# Search among crystals that contain fluorine for a crystal with a specified density

To identify a crystal with a density of 3.8 g/cm³ (tolerance 0.1 g/cm³) among 11 crystals that contain fluorine, PBE calculations were run in VASP for one candidate at a time. The mean atomic mass was already known for every candidate and is listed below.

```
candidate     structure  mean atomic mass (u)
SrF2             rutile                 41.87
Na4Br3F           Pm-3m                 43.83
LiTlF4             R-3m                 47.89
LuCuPF              R3m                 72.12
CrCdF4           I4/mcm                 40.07
Cs3AlF6           Fm-3m                 53.97
LaOF       half-Heusler                 57.97
K2OsBrF5           I4mm                 49.26
NbCrF6           I4/mmm                 32.36
YHF        half-Heusler                 36.30
Ca2PbF6           P-3m1                 44.59
```

Earlier results for crystals that contain fluorine showed that those with a higher mean atomic mass mostly had a higher density. This guided the choice of candidates.

Starting with Na4Br3F, we obtained 2.9 g/cm³.

The next candidate, K2OsBrF5, was chosen for its higher mean atomic mass of 49.26 u, because the previous value was too low. It gave 3.9 g/cm³.

This value agreed with the target of 3.8 g/cm³ within the tolerance, and the crystal was taken as the one sought.